### Searching crystals that contain gallium for a given minimum optical phonon frequency

Which of 11 crystals that contain gallium has a minimum optical phonon frequency of 42.3 cm⁻¹, to within 2.0 cm⁻¹? The minimum optical phonon frequency is calculated with PBE+D3(BJ) in GPAW, one candidate at a time. From earlier calculations, the candidates have the following values of bulk modulus.

```json
[
  {"candidate": "GaInTeSe (P-3m1)", "bulk modulus (GPa)": 27.52},
  {"candidate": "GaTe (P6_3/mmc)", "bulk modulus (GPa)": 27.26},
  {"candidate": "GaIn3Te2Se2 (P3m1)", "bulk modulus (GPa)": 25.45},
  {"candidate": "GaIn3TeSe3 (P3m1)", "bulk modulus (GPa)": 27.20},
  {"candidate": "GaSe (P6_3/mmc)", "bulk modulus (GPa)": 31.71},
  {"candidate": "GaB3P4 (P-43m)", "bulk modulus (GPa)": 139.02},
  {"candidate": "Ga4Te3Se (P3m1)", "bulk modulus (GPa)": 28.17},
  {"candidate": "Ga3InSe2S2 (P3m1)", "bulk modulus (GPa)": 31.93},
  {"candidate": "Al2GaAs2P (I-4m2)", "bulk modulus (GPa)": 77.16},
  {"candidate": "LaGaTe3 (P3m1)", "bulk modulus (GPa)": 31.91},
  {"candidate": "GaInS2 (R3m)", "bulk modulus (GPa)": 32.50}
]
```

Earlier results for crystals that contain gallium show that those with a higher bulk modulus mostly have a higher minimum optical phonon frequency. This guides the choice here, though the rule is drawn from crystals that contain gallium only.

Starting with GaInTeSe, the result is 19.2 cm⁻¹.

Below the target, so the search moves to a higher bulk modulus. Ga3InSe2S2, with 31.93 GPa, gives 20.3 cm⁻¹.

Too low. The next candidate should have a higher bulk modulus, so GaInS2 (32.50 GPa) is tried. It gives 56.5 cm⁻¹.

The search ended without a match. The results so far and the rule guiding the search put the bulk modulus of the wanted crystal between 31.93 GPa and 32.50 GPa. No untried candidate falls in that range. The closest result was that of GaInS2, at 56.5 cm⁻¹.